## Control of the lattice parameter a of Ti5C2N3 (C2/m) through the share of N replaced by B

Calculations with the unnamed code at the PBE level were used to find the share of N replaced by B for which the lattice parameter a of Ti5C2N3 (C2/m) lies within 0.003 Å of 10.026 Å. I could run the calculations only at the following settings: 0, 4.76, 11.11 and 16.67 %.

At 11.11 %, the first calculation yielded 10.072 Å.

The value was too high. Since one run alone does not indicate the direction, a second run followed at 4.76 %, giving 10.045 Å.

A straight line through the last two runs reaches the target at about 0.3 %. The nearest available setting is 0 %, and it gave 10.027 Å.

This is within the tolerance, so the search ended there after three runs.